We look for the pressure at which Ti3Cu5IrW (Amm2) has a lattice parameter a of 4.363 Å. A difference of 0.003 Å is allowed. The runs use PBEsol in Quantum ESPRESSO. The available settings are 0, 2, 4, 6 and 8 GPa. Runs at any other setting are not possible.

The first setting is 8 GPa. It gives 4.317 Å. The last run gives a value that is too low. The next setting follows from the fact that pressure usually shortens the lattice parameters. It is 6 GPa, and it gives 4.333 Å.

The linear estimate from the last two runs is about 2.2 GPa. The closest setting we can use is 2 GPa. There the result is 4.365 Å. The value matches 4.363 Å within the tolerance, and no further run is needed.

The runs are summed up in the table that follows. They appear in the order in which they were made.

```
pressure (GPa)  a (Å)
8               4.317
6               4.333
2               4.365
```